Problem: find the share of Br replaced by Cl for which the calculated formation energy of LaBr3 (P6_3/m) lies within 0.0100 eV/atom of -2.3906 eV/atom. Method: PBEsol, in VASP. Only the following settings are available for runs: 0, 16.7, 66.7, 83.3 and 100 %.

Starting at 0 %, we find -2.2061 eV/atom.

The result at the extreme setting exceeds the target, which leaves settings on a single side. Of these, 16.7 % is the next to run, and it returns -2.2511 eV/atom.

A straight line through the last two runs reaches the target at about 68 %. The nearest available setting is 66.7 %, which gives -2.3967 eV/atom.

That is within the tolerance, and the search is complete.

It helps to see all the runs together. The table gives them in the order in which they were done.

| share replaced (%) | formation energy (eV/atom) |
|---|---|
| 0 | -2.2061 |
| 16.7 | -2.2511 |
| 66.7 | -2.3967 |